Finding a crystal with a given transverse speed of sound among crystals of space group R3m

Which of 13 crystals of space group R3m has a transverse speed of sound of 4.96 km/s, within 0.05 km/s? We answer this one candidate at a time. Each calculation uses PET-MAD-S 1.6+D3(BJ) in UPET. Each candidate's volume per atom was calculated before. The values are listed here.

```
candidate	volume per atom (Å³)
AlIn4Sb5	33.288
BaCaNCl	22.636
AlGa4As5	22.470
AlGa3Sb3As	26.900
Al3GaAs3P	21.939
Zn4HgSe2S3	21.697
ZnTe	27.974
Mg2Zn3SeS4	21.101
In7Sb4P3	30.317
ZnS	19.296
In5As3P2	26.914
Cd3Hg2Te5	34.651
Al2PN	14.712
```

Earlier results for crystals of space group R3m show a pattern. Those with a larger volume per atom mostly have a lower transverse speed of sound. This guides the choice.

We start with ZnS. The result is 2.82 km/s. Too low. The next candidate needs a smaller volume per atom. We take Al2PN, at 14.712 Å³. The result is 4.93 km/s. This crystal fits. The search is complete after two runs.